Among 12 films that contain palladium I want to find one with a maximum atomic spin moment of 0.919 μB, within 0.100 μB. The maximum atomic spin moment is computed with PBEsol in VASP for one candidate after another.

The table below lists the density of states near the Fermi level of every candidate, taken from earlier calculations.

| candidate | crystal structure | film | DOS within 0.2 eV of the Fermi level (states/eV per atom) |
|---|---|---|---|
| Ni3AuPd(100) | – | 7 Å, Au at the surface | 1.669 |
| Ni3Pd(100) | Pmmn | 6.2 Å | 1.988 |
| Th5Mn4Pd6Si10(100) | – | 10 Å, Mn at the surface | 0.755 |
| Fe3Pd(111) | Cu3Au type | 6.4 Å | 1.299 |
| MnPdGe(10-10) | P-62m | 16.3 Å | 0.422 |
| Mn2CoPd(110) | P4/mmm | 6.2 Å | 0.965 |
| Ni5Pd(001) | P2/m | 6.1 Å | 1.912 |
| Co2PdPt(001) | – | 9 Å, Pd at the surface | 1.302 |
| Co2Pd(001) | Immm | 11.9 Å | 1.147 |
| NiPd(11-20) | R-3m | 8.0 Å | 1.653 |
| CoPdSn2(10-10) | P-3m1 | 3.4 Å | 1.203 |
| VPd3(100) | I4/mmm | 7.6 Å | 1.009 |

Earlier results for films that contain palladium show that those with a higher density of states near the Fermi level mostly have a smaller maximum atomic spin moment. I use this to guide my choice.

The first candidate is Ni3AuPd(100). It gives 0.729 μB.

Since the value lies below the target, I choose a crystal with a lower density of states near the Fermi level. This is NiPd(11-20) (1.653 states/eV per atom), which gives 0.907 μB.

That is within the tolerance, so this is the crystal I was looking for.